Searching crystals of space group Pm that contain silicon for a given formation energy

The candidates are 13 crystals of space group Pm that contain silicon. The goal is a formation energy of -0.608 eV/atom, within 0.008 eV/atom. Each candidate is calculated separately with revPBE in SIESTA. The following table lists the volume per atom of each candidate. These values come from earlier calculations.

| candidate | volume per atom (Å³) |
|---|---|
| ZrTi2NiSi4 | 15.91 |
| Ni2PdPtSi4 | 14.03 |
| CoPdPt2Si4 | 14.58 |
| Pd4Si3Ge | 15.80 |
| Co3PdSi4 | 12.77 |
| Pt4Si3Ge | 16.08 |
| Co3PtSi3Ge | 13.25 |
| Ni2Pt2Si3Ge | 14.50 |
| NiPt3Si4 | 14.84 |
| ZrTi2PtSi4 | 16.25 |
| NiPdPt2Si4 | 14.77 |
| Ni4Si3Ge | 12.79 |
| Ni3PdSi3Ge | 13.58 |

Earlier results cover crystals of space group Pm that contain silicon. They show that a larger volume per atom mostly comes with a lower formation energy. The workflow uses this to pick candidates. ZrTi2NiSi4 is calculated first. It gives -0.534 eV/atom. The target is lower than this result. The next choice is ZrTi2PtSi4, whose volume per atom is larger, at 16.25 Å³. It gives -0.604 eV/atom. This is the crystal the search was looking for. It was found after two runs.